The question here: at what share of Mo replaced by Ta does the volume per atom of ReMo3Te4S4 (Pm) reach 21.04 Å³, within 0.06 Å³? We answer it with PBE+D3(BJ) calculations in VASP. Keep in mind that the runs are limited to 0, 33.3, 66.7 and 100 %.

We start at 0 % and get 20.37 Å³. We started at the edge of the range and landed too low. From here the search can only go one way, so we try 66.7 %. This gives 21.06 Å³.

That meets the target, so we stop after two runs. If we interpolate between the runs, the value hits 21.04 Å³ exactly at roughly 64.8 %.